Candidates among films with (11-20) faces that contain fluorine with a prescribed ionisation energy

Sought: a crystal among 10 films with (11-20) faces that contain fluorine whose ionisation energy is 8.17 eV, within 0.10 eV. The ionisation energy is obtained with PBE in VASP, for one candidate at a time. The band gap of each candidate, known from earlier calculations, is listed in the following table.

| candidate | crystal structure | film | band gap (eV) |
|---|---|---|---|
| BaSrF4(11-20) | R-3m | 6.4 Å | 5.166 |
| NaBiF4(11-20) | R-3m | 8.2 Å | 4.321 |
| CsBiF6(11-20) | R-3 | 12.4 Å | 2.857 |
| RbKGeF6(11-20) | P3m1 | 5.9 Å | 5.454 |
| KCaCO3F(11-20) | P-6m2 | 5.2 Å | 3.839 |
| LiHF2(11-20) | R-3m | 9.1 Å | 7.472 |
| CsRbF2(11-20) | R-3m | 8.4 Å | 4.280 |
| HfAlN2F(11-20) | P-6m2 | 8.3 Å | 0.491 |
| LuYSe2F2(11-20) | R-3m | 8.1 Å | 2.275 |
| Li2HfF6(11-20) | P-31m | 10.1 Å | 4.756 |

Earlier results for films with (11-20) faces that contain fluorine show that those with a larger band gap mostly have a higher ionisation energy. This was used to guide the choice of candidates.

1. CsRbF2(11-20) is calculated first. An ionisation energy of 5.19 eV is obtained.
2. Since the value is too low, a candidate with a larger band gap is chosen. LiHF2(11-20) (7.472 eV) gives 8.74 eV.
3. A crystal with a smaller band gap is required, as the last value is too high. RbKGeF6(11-20), whose band gap is 5.454 eV, yields 7.49 eV.

The search was stopped after three runs. A band gap between 5.454 eV and 7.472 eV is expected for the wanted crystal, as inferred from the results collected and from the rule followed in the search. None of the candidates left untried lies in that interval. Of the crystals computed, LiHF2(11-20) came closest, with 8.74 eV.